Among 15 crystals that contain magnesium, a crystal with a volume per atom of 10.58 Å³, within 0.70 Å³, is sought. Candidates are calculated one after the other with PBEsol in VASP. The following table gives the mean atomic mass, already known, for each candidate.

```
candidate      structure  mean atomic mass (u)
MgZn9Sn2O12         P31m                  43.4
KMgBO3          P6_3/mmc                  20.4
Mg2SnO4             Imma                  33.0
Y2Mg3Ag5            Amm2                  79.0
Mg4GaCuO6           P2/m                  27.2
Mg2Cd2Te2SeS        Pmm2                  80.0
Mg3Te2S             C2/m                  60.0
Mg2NiH4             Cmmm                  15.9
Mg4PbSb2P2        P4/mmm                  67.8
CaMg3F8            Pm-3m                  22.1
MgCd3O4             Pmmm                  53.2
Mg7Zn2CdSe4S6         P1                  46.1
MgAl4CdS8          F-43m                  35.8
Sr3MgO4            Pm-3m                  43.9
MgSiP2             I-42d                  28.6
```

Among crystals that contain magnesium, a higher mean atomic mass has mostly been found together with a larger volume per atom in earlier results. The choice of the next candidate is guided by this.

A first calculation was made for Mg4PbSb2P2, giving 26.39 Å³.

That is too high, so the next candidate should have a lower mean atomic mass: KMgBO3, with a mean atomic mass of 20.4 u. It gives 10.98 Å³.

This crystal is therefore taken to be the one sought, and the search is concluded after two runs.